## Screening crystals of four elements for a chosen minimum direct gap

The problem is to find which of 10 crystals of four elements has a minimum direct gap of 1.91 eV, within 0.10 eV. The minimum direct gap is calculated with LDA in GPAW, for one candidate at a time. The crystal structures used here had previously been relaxed with PBE. The mean atomic mass of each candidate is already known and is listed below.

```
candidate   structure  mean atomic mass (u)
SrCaZr2O6        Amm2                 40.61
Cs2InAuBr6     Pmn2_1                105.70
ZnSnTeSe          R3m                 97.67
Li2TaNbO6        P4/m                 38.37
KScSn2O6       P4/mmm                 41.75
Ba2SrHf3O9      P-3m1                 69.45
LuGaIn2O6          R3                 57.03
Ba2ZrTiO6       Fm-3m                 50.97
Sb2AsPO8           C2                 39.78
Ga2Cd3SnO8         Cm                 51.67
```

The choice is guided by a tendency seen in earlier results for crystals of four elements: a higher mean atomic mass mostly goes with a smaller minimum direct gap. The first calculation, for Sb2AsPO8, yields a minimum direct gap of 3.49 eV. The value lies above the target, which points to a crystal with a higher mean atomic mass. For LuGaIn2O6, with 57.03 u, the result is 1.93 eV. This meets the requirement, and the search is complete after two runs.